Using UPET 0.3.1 and PET-OMAD-S, a series of runs was performed on Cd2Os2O7 (Fd-3m) to locate the strain along [111] under uniaxial stress at which its volume per atom equals 11.808 Å³ within 0.010 Å³. Results can be obtained at -3, -2, -1 and 0 %, but not at intermediate or further settings.

Starting at 0 %, the calculation returns 11.896 Å³.

The result up to this point is too high. Given that stretching a crystal usually gives it more volume, the setting -1 % is taken next, and it gives 11.842 Å³.

Fitting a straight line to the two most recent points suggests about -1.6 %. The closest setting that can be used is -2 %, where the result is 11.790 Å³.

The target of 11.808 Å³ lies between the results for -2 % and -1 %, which are neighbouring settings, but neither result falls within the tolerance. The closer of the two is -2 %, with 11.790 Å³. Linear interpolation between the two results places the target at about -1.7 %.